Goal: find the strain along [11-20] under uniaxial stress at which the mean nearest-neighbour distance of ZrB2 (P6/mmm) reaches 2.062 Å, within 0.001 Å. Calculations with PET-OMat-S in UPET are used to answer this. We can run at 0, +1.2, +2.4 and +3.6 %, with nothing in between.

First run at 0 %: 2.071 Å. With the starting run at the edge of the range and its value too high, all remaining candidates lie on one side. Result for +1.2 %: 2.068 Å.

Drawing a straight line through the two latest results puts the target at about +3.6 %, so +3.6 % is used as the nearest available setting. Result: 2.061 Å. +3.6 % gives 2.061 Å, which meets the target of 2.062 Å. That ends the search, after three runs.

Below is the full list of runs, kept in the order in which they were done.

| strain (%) | mean nearest-neighbour distance (Å) |
|---|---|
| 0 | 2.071 |
| 1.2 | 2.068 |
| 3.6 | 2.061 |